# Searching hafnium-doped crystals that contain gold for a given change in volume per atom

Calculations with PBEsol, run in the unnamed code, are made one candidate at a time to find which of 8 hafnium-doped crystals that contain gold reaches a change in volume per atom of 1.1 %, within 0.1 %. The distance to the site's neighbours of each candidate is known from earlier calculations and is listed below.

```
candidate   crystal structure                      defect  mean distance to neighbours (Å)
Au5Sn                     R32  Hf-doped, cell of 24 atoms                           2.9321
Au                        fcc  Hf-doped, cell of 27 atoms                           2.8735
Ti3Au                   Pm-3n  Hf-doped, cell of 32 atoms                           2.9688
Ti2CuAuSi4              P-4m2  Hf-doped, cell of 32 atoms                           2.8069
Ta3Au                   Pm-3n  Hf-doped, cell of 32 atoms                           3.0346
ThAu                     Cmcm  Hf-doped, cell of 24 atoms                           2.9290
NbAu2                  P6/mmm  Hf-doped, cell of 27 atoms                           2.9802
TiAu2                  I4/mmm  Hf-doped, cell of 27 atoms                           2.8252
```

Earlier results for hafnium-doped crystals that contain gold show that those with a larger distance to the site's neighbours mostly have a smaller change in volume per atom. This guides the choice of candidates.

The first candidate is Hf-doped Ta3Au, and its change in volume per atom comes out as 0.5 %.

The value falls short of the target, so the next choice is Hf-doped Ti3Au, whose distance to the site's neighbours is smaller at 2.9688 Å. Its result is 1.0 %.

The result is close enough to 1.1 %, so this crystal is the one the search was looking for.